This search covers 10 crystals that contain zirconium. The goal is a formation energy of −0.4045 eV/atom within 0.1000 eV/atom, and we calculate candidates one at a time using LDA in SIESTA 5.4.2.

We already have the mean atomic mass for all candidates, as listed below.

| candidate | structure | mean atomic mass (u) |
|---|---|---|
| ZrNbN2 | C2/m | 53.04 |
| BaCaZr2O6 | Pmm2 | 45.59 |
| ZrTaNbN3 | C2/c | 67.85 |
| ZrHfCoP | Pm | 89.91 |
| Zr3Hg | Pm-3n | 118.57 |
| ZrZn2 | cubic Laves | 73.99 |
| ZrHfTiNbO8 | P2 | 44.87 |
| SrZrO3 | P4/mbm | 45.37 |
| ZrPbN2 | R-3m | 81.61 |
| ZrRuN2 | C2/m | 55.08 |

Past results for crystals that contain zirconium point the way: a higher mean atomic mass has mostly come with a higher formation energy, and the choice follows from that.

We start with BaCaZr2O6, which gives a formation energy of −3.8095 eV/atom.

Too low a value calls for a higher mean atomic mass. The candidate Zr3Hg, with 118.57 u, is calculated next and gives −0.3831 eV/atom.

That matches the target of −0.4045 eV/atom, and the search ends after two runs.